# Screening films that contain cobalt by density of states near the Fermi level

Which of 15 films that contain cobalt has a density of states near the Fermi level of 0.61 states/eV per atom, within 0.04 states/eV per atom? I calculated the density of states near the Fermi level for one candidate at a time, using LDA in the unnamed plane-wave code.

The mean nearest-neighbour distance for each candidate, from earlier calculations:

```
candidate          crystal structure                     film  mean nearest-neighbour distance (Å)
CoPt(11-20)                     R-3m                    8.0 Å                               2.4791
CoRe2W(10-10)                      –    9 Å, W at the surface                               2.5773
CoRe3(10-10)                P6_3/mmc                    9.2 Å                               2.5722
Co3Pd2PtO6(100)                 C2/m                    6.3 Å                               1.8054
CoGe(100)                       C2/m                    5.6 Å                               2.3114
Co2Ni2Pd(110)                   I4mm                    5.3 Å                               2.3885
FeCo2Pt3(11-20)                    –   8 Å, Fe at the surface                               2.5105
Co2MoB4(001)                    Immm                   12.3 Å                               1.9065
Co3Pd2PtSeO5(100)                  –  13 Å, Se at the surface                               1.9151
FeCo2Pt(010)                    C2/m                    3.9 Å                               2.3506
Al2CoCu(010)                    Cmmm                   14.0 Å                               2.3840
TiCoNiSi6(100)                  I4mm                    5.4 Å                               2.3059
LaCo2Ge(11-20)                  R-3m                    8.1 Å                               2.3951
Co3Pd2PtSO5(100)                   –   13 Å, S at the surface                               1.9033
Ti2CoCu(010)                  P2_1/m                    7.5 Å                               2.3273
```

Earlier results for films that contain cobalt point to a rule that holds for most of them: a larger mean nearest-neighbour distance goes with a higher density of states near the Fermi level. The candidates were picked on that basis.

The first candidate is Ti2CoCu(010), with a density of states near the Fermi level of 1.04 states/eV per atom. Since the value is too high, the next choice is Co3Pd2PtSeO5(100), whose mean nearest-neighbour distance is smaller at 1.9151 Å. The result is 0.41 states/eV per atom. That is too low, so the next candidate has a larger mean nearest-neighbour distance: TiCoNiSi6(100), at 2.3059 Å. It gives 0.49 states/eV per atom. Below the target. CoGe(100) has a larger mean nearest-neighbour distance, 2.3114 Å, and gives 0.82 states/eV per atom. After four runs, I have stopped the search with nothing found. The results and the search rule put the mean nearest-neighbour distance of the wanted crystal between 2.3059 Å and 2.3114 Å, with 0.61 states/eV per atom as the aim, but no candidate left untried lies in that interval. The closest was TiCoNiSi6(100), with 0.49 states/eV per atom.